## Finding the thickness of a film with (11-20) faces that gives GaSb (wurtzite) its target ionisation energy

At which thickness of a film with (11-20) faces does the ionisation energy of GaSb (wurtzite) hit 5.11 eV, within 0.02 eV? We find out by running LDA calculations in VASP 6.6.1. Before these calculations, the structures were relaxed with a different method, PBEsol. We can run the calculations at 6.5, 8.6, 10.8 and 12.9 Å and at no other settings.

First up is 10.8 Å, giving 4.88 eV. Too low so far. One run is not enough to know which way to go, so a second one at 12.9 Å follows, giving 4.80 eV.

Wrong direction. We turn around and run 8.6 Å, which gives 4.97 eV. The last step went the right way but not far enough, so we go further, to 6.5 Å. It gives 5.12 eV. That is inside the tolerance, so the search stops here after four runs.